**Adjusting biaxial strain in the (001) plane to bring GaAlSb2 (P-4m2) to a target minimum direct gap**

Target for GaAlSb2 (P-4m2): a minimum direct gap of 0.42 eV, within 0.01 eV. I vary the biaxial strain in the (001) plane and calculate each setting with RPBE in SIESTA 5.4.2. The settings available to me are -3, -2, -1 and 0 %, and no others.

At 0 % the first run gives 0.33 eV.
My first run was at one end of the range of settings, and its value came out too low. That leaves only settings on one side, so I ran -2 % next. It gives 0.42 eV.
That is within the tolerance, so I stop here after two runs.